The biaxial strain in the (100) plane at which Ba3ZrTi2O9 (Amm2) reaches a target effective electron mass

We ask at which biaxial strain in the (100) plane the effective electron mass of Ba3ZrTi2O9 (Amm2) reaches 0.94 mₑ, within 0.01 mₑ. We answer this with PBE calculations in VASP 6.6.1. Calculations are available only at 0, +1, +2 and +3 %.

Our first run uses +1 % and returns 0.87 mₑ. The result lies below the target. A second run at 0 % is needed to find the direction. It yields 0.85 mₑ. The change moved away from the target. The next run is on the opposite side, at +2 %. This yields 0.90 mₑ. Fitting a straight line to the last two points gives roughly +3.6 %. The nearest setting we can use is +3 %. It returns 0.95 mₑ. The target, 0.94 mₑ, is thus met within the tolerance. In total the search took four runs.